Volume per atom of La (fcc) as a function of share of La replaced by Li

This search uses PET-OMAD-S in UPET 0.3.1 to find out at which share of La replaced by Li the volume per atom of La (fcc) comes to 34.07 Å³, within 0.70 Å³. The available settings are limited to 0, 25, 50, 75 and 100 %.

The search opens with a run at 50 %. The result is 27.78 Å³. This is too low, and the right direction is not yet known. At 25 %, the second run gives 30.82 Å³.

Still not far enough, although the direction was right. At 0 %, the result is 33.76 Å³. This result is within tolerance, and the search is done.